Calculations with VASP at the PBEsol level were carried out candidate by candidate to find which of 10 films that contain silicon has an ionisation energy of 6.696 eV within 0.090 eV. The geometries were taken from earlier relaxations performed with PBE. The following table collects the band gaps of the candidates, which are known from earlier calculations.

```
candidate,crystal structure,film,band gap (eV)
Si2N2O(010),Cmc2_1,8.3 Å,2.9
Ga2SiTe(11-20),P3m1,8.3 Å,0.9
Si2P2O(010),Cmc2_1,12.7 Å,1.0
SiGeN2O(010),Cc,8.5 Å,2.2
Si3Ge3SnC(010),Cm,3.8 Å,0.7
Si2Sn(010),Imm2,"12.4 Å, H-capped",0.5
Si7Ge(010),Cmm2,"4.7 Å, H-capped",1.0
HfSiO4(110),I4_1/amd,9.4 Å,4.3
Si3GeSn2(010),Cm,"8.2 Å, H-capped",0.8
SiS2(110),–,"10 Å, S at the surface",2.4
```

In earlier results for films that contain silicon, crystals with a larger band gap mostly had a higher ionisation energy as well, which guides the selection here.

For the first candidate, Si2P2O(010), the calculation gives 5.247 eV.

With the result below the target, we turned to SiS2(110), whose band gap of 2.4 eV is larger, and found 6.747 eV.

This matches the target of 6.696 eV within the tolerance, so this crystal is the one in question.